We look for a crystal among 10 crystals that contain zinc whose formation energy is −0.50 eV/atom, to within 0.04 eV/atom. Candidates are calculated one by one with SevenNet-0 in SevenNet 0.13.0. The mean nearest-neighbour distance of each candidate is known from earlier calculations and is listed below.

```
candidate       structure  mean nearest-neighbour distance (Å)
Zn2Ga2CdO6            R3m                                1.997
Zn3Pt10Sn3           Amm2                                2.688
EuZn2AsP             P3m1                                2.607
Zn3Cd3Se2S4          P3m1                                2.459
Ba2Ca2Li3MgZn4         Pm                                3.014
ZnCdO2             P4/mmm                                2.290
ZnCd3Te2Se2          P3m1                                2.679
ZnIn2SnO6           P-6m2                                2.066
ZnAl3FeNi3           P4mm                                2.474
MgZn6CdO8              Cm                                2.012
```

The choice is guided by what earlier results show for crystals that contain zinc: where the mean nearest-neighbour distance is larger, the formation energy is mostly higher as well.

1. Starting with Zn3Cd3Se2S4, we obtain −0.68 eV/atom.
2. Too low. Moving to a larger mean nearest-neighbour distance, the search takes EuZn2AsP, at 2.607 Å, which returns −0.73 eV/atom.
3. The result for EuZn2AsP moved away from the target, against the rule of thumb, so the mean nearest-neighbour distance is not all that counts. The search continues. Since the value falls short of the target, Zn3Pt10Sn3 was taken next because of its larger mean nearest-neighbour distance of 2.688 Å. The result is −0.40 eV/atom.
4. A linear estimate from the last two results points to a mean nearest-neighbour distance of about 2.663 Å. The closest candidate left is ZnCd3Te2Se2, at 2.679 Å. It gives −0.53 eV/atom.

This is the crystal we were looking for, and the search ends here.